## Finding the share of Te replaced by Se that gives SnTe (rock salt) a chosen density

For SnTe (rock salt), we look for the share of Te replaced by Se at which the density comes to 6.620 g/cm³, within 0.020 g/cm³. Each run is a calculation with PBEsol in VASP. Calculations are available only at the following settings: 0, 25, 50, 75 and 100 %.

At 25 %, the first calculation gives 6.518 g/cm³. The value is too low. Since one run cannot tell us in which direction to move, we try a second setting, 75 %, and obtain 6.345 g/cm³. Since the last step went the wrong way, we switch to the other side. At 0 % the result is 6.607 g/cm³. The search therefore ends after three runs, since the result is within the tolerance.